The task is to find the strain along [010] under uniaxial stress at which the mean nearest-neighbour distance of TiNbSi2 (Pmmm) reaches 2.590 Å, within 0.002 Å. We answer it with LDA calculations in VASP 6.6.1. Calculations are available only at -3, -1.5, 0, +1.5 and +3 %, so the answer has to be chosen from among these settings.

The search opens with a run at 0 %, which gives 2.568 Å. As the value we have is too low, we use the fact that stretching a crystal usually moves its atoms apart to decide where to go next. This points to +3 %, for which the calculation gives 2.589 Å. With this result inside the tolerance, the search is finished.